## How the biaxial strain in the (001) plane must be set to reach the wanted band gap in SiGeO4 (Cmmm)

We seek the biaxial strain in the (001) plane at which SiGeO4 (Cmmm) has a band gap of 4.5 eV (tolerance 0.1 eV). The band gap is calculated with mBJ, using VASP. The geometries used here come from relaxations with PBEsol. Restrict the search to -1, 0, +1 and +2 %, since these are the only settings at which runs can be carried out.

Starting at 0 %, the calculation gives 4.8 eV. This is too high, and one run does not show which way to go, so a second run is made at +2 %. It gives 4.5 eV. That is close enough to the target, so we stop here.